### The ionisation energy of films with (10-10) faces that contain chlorine: locating a crystal with a wanted value

The question is which of 9 films with (10-10) faces that contain chlorine has an ionisation energy of 5.41 eV, within 0.09 eV. It is answered by calculating the ionisation energy of the candidates one by one, with PBE in VASP. For each candidate, the band gap has been calculated before. The values are as follows.

```
candidate        crystal structure                     film  band gap (eV)
Li4ICl3(10-10)                   –   14 Å, I at the surface           3.49
LaCl3(10-10)                P6_3/m                   13.2 Å           3.68
Na2BrCl(10-10)                R-3m                   10.8 Å           2.91
Na3ICl2(10-10)               P-3m1                   11.0 Å           3.13
Li4Cl3F(10-10)                   –   14 Å, F at the surface           5.76
Cs2BrCl(10-10)                R-3m                    7.4 Å           3.62
CuCl(10-10)               wurtzite                   13.3 Å           1.14
Li4BrCl3(10-10)                  –  14 Å, Br at the surface           4.83
LiCl(10-10)                      –  14 Å, Cl at the surface           5.79
```

In earlier results for films with (10-10) faces that contain chlorine, crystals with a larger band gap mostly showed a higher ionisation energy. Candidates are therefore picked with this trend in mind.

First, LiCl(10-10) is calculated, and a value of 7.49 eV is found.

The result lies above the target. For this reason Na2BrCl(10-10) is taken next, as its band gap is smaller (2.91 eV). A value of 5.39 eV is obtained.

This crystal is therefore the one that was looked for, and the search is complete.